Which of these 10 crystals that contain selenium has a band gap of 0.530 eV, give or take 0.050 eV? One candidate at a time, optB88-vdW calculations in SIESTA answer that.

Each candidate's mean atomic mass is already available and listed here.

| candidate | structure | mean atomic mass (u) |
|---|---|---|
| W2Sn2Te7Se | Pm | 131.4 |
| CdSe | zinc blende | 95.7 |
| Ca2InAgSe4 | I-42m | 77.3 |
| Cd6Se5S | Cm | 91.8 |
| Sc4Ge2Te5Se3 | R3m | 85.7 |
| Ga4Te5Se | R-3m | 99.6 |
| Ge2SeS | Pmn2_1 | 64.1 |
| Al2TeSe | Cm | 65.1 |
| Zn2SeS | F-43m | 60.4 |
| Pt3Te2Se4 | P3m1 | 128.5 |

To pick the next candidate, it helps that earlier results for crystals that contain selenium show the band gap mostly falling as the mean atomic mass rises: a higher mean atomic mass tends to mean a smaller band gap. I began with Al2TeSe and got a band gap of 1.074 eV. Too high. Moving to a higher mean atomic mass, the next candidate is Cd6Se5S at 91.8 u, giving 0.536 eV. It falls within the tolerance, so the crystal has been found.